Which of 9 crystals that contain cadmium has a band gap of 1.37 eV, within 0.06 eV? We calculated the band gap with PBE in FLEUR, one candidate at a time. The known values of the mean atomic mass for the candidates are given in the following table.

\begin{tabular}{lrr}
\hline
candidate & structure & mean atomic mass (u) \\
\hline
CdRh2Ge3 & Fmm2 & 89 \\
SrCdPCl & Pmm2 & 67 \\
CsCdIF2 & Pmmm & 82 \\
ZnCdSeS & R3m & 72 \\
Cd2SeS & P3m1 & 84 \\
Cd4P6ICl & C2 & 66 \\
LiCdF3 & cubic perovskite & 35 \\
EuCdTeS & R3m & 106 \\
Mg3ZnCd2O6 & C2/m & 38 \\
\hline
\end{tabular}

Earlier results for crystals that contain cadmium show that those with a higher mean atomic mass mostly have a smaller band gap. This trend was used to guide the choice among the candidates. The first candidate, ZnCdSeS, gives a band gap of 1.04 eV. The value lies below the target. The next candidate, Cd4P6ICl, has a lower mean atomic mass of 66 u and gives 1.09 eV. With the value below the target, the search moved to Mg3ZnCd2O6, a crystal with a lower mean atomic mass (38 u), which gives 1.41 eV. This crystal thus satisfies the target of 1.37 eV within the tolerance and is the one sought.